At what share of B replaced by Al is the electron affinity of BN (single layer) equal to 2.62 eV, within 0.01 eV? We answer with LDA runs in VASP 6.6.1. Only the settings 0, 25, 50, 75 and 100 % can be used for runs.

We begin at 25 % and obtain 1.71 eV.

This is too low, and one run cannot show which way to go, so a second run is made at 75 %. It gives 2.62 eV. This is within the tolerance, and the search stops here, after two runs.